# Searching films that contain selenium for a wanted electron affinity

We search 13 films that contain selenium for an electron affinity of 3.792 eV. The tolerance is 0.040 eV. Candidates are calculated one at a time with PBEsol in VASP.

Earlier calculations give the band gap of each candidate. The table lists these values.

```
candidate,crystal structure,film,band gap (eV)
Zn3BeSeS3(11-20),R3m,5.6 Å,2.165
ZnHgSe2(11-20),R3m,8.3 Å,1.069
MgPbSeS(11-20),P-6m2,9.9 Å,0.963
GeSnTeSe(110),P4mm,8.9 Å,0.449
Pb5Se2S3(11-20),R-3m,4.2 Å,1.648
Zn4Se3S(11-20),R3m,9.8 Å,1.921
Cd2As2SeO6(110),–,"11 Å, Se at the surface",1.622
Cd2TeSe(11-20),P3m1,4.5 Å,2.197
Ge2SnSe3(11-20),P3m1,8.0 Å,0.663
Sc2Ge2Te3Se2(010),Cm,11.4 Å,0.770
MgCdSe2(11-20),R3m,4.3 Å,2.441
ZnHgTeSe(11-20),P3m1,10.8 Å,0.821
Zr3Si3Se4O8(001),–,"8 Å, Se at the surface",0.275
```

Among films that contain selenium, a larger band gap mostly goes with a smaller electron affinity. Earlier results show this. It guides which candidate to try next.

We calculate ZnHgSe2(11-20) first. Its electron affinity is 4.485 eV. The result is too high. Cd2TeSe(11-20) has a larger band gap, namely 2.197 eV. It comes out at 3.520 eV. Linear estimate from the last two results: band gap about 1.879 eV. Closest remaining candidate Zn4Se3S(11-20) (1.921 eV) gives 3.811 eV. This is the crystal we wanted. No further candidates are needed.